## Biaxial strain in the (001) plane required for a target density of states near the Fermi level of Fe2CoCu (P2/m)

The biaxial strain in the (001) plane is sought at which Fe2CoCu (P2/m) has a density of states near the Fermi level of 0.89 states/eV per atom within 0.01 states/eV per atom. Each run is a PBE calculation in VASP. Settings other than 0, +1.2, +2.4 and +3.6 % are not available.

The first run, at 0 %, gives 0.86 states/eV per atom. The first run sat at one end of the settings and fell short of the target. Only one side is left to search, so +1.2 % comes next, with 0.89 states/eV per atom. This meets the target within the tolerance, and no further runs are needed.